Finding the right biaxial strain in the (0001) plane for a chosen minimum optical phonon frequency in ScInN2 (P3m1)

The question here is which biaxial strain in the (0001) plane brings the minimum optical phonon frequency of ScInN2 (P3m1) to 116.14 cm⁻¹, within 0.70 cm⁻¹. We answer it with PBEsol calculations in VASP 6.6.1. Results can be obtained for -1.5, -0.75, 0, +0.75 and +1.5 % and nothing in between.

A first calculation at 0 % yields 121.75 cm⁻¹. The value is above the target, and it is not yet clear which way the setting should change. At +1.5 % the result is 128.47 cm⁻¹. Drawing a straight line through the last two results puts the target near -1.25 %. We take -1.5 %, the closest setting on offer, and get 114.08 cm⁻¹. On a straight line through the last two points, the target sits at about -1.07 %. The closest setting available is -0.75 %, with a result of 117.75 cm⁻¹. The search ends without a match. Settings -1.5 % and -0.75 % sit next to each other and bracket the target of 116.14 cm⁻¹, but both results miss it by more than the tolerance. Of the two, -0.75 % comes closer, with 117.75 cm⁻¹. Drawing a straight line between them puts the target at roughly -1.08 %.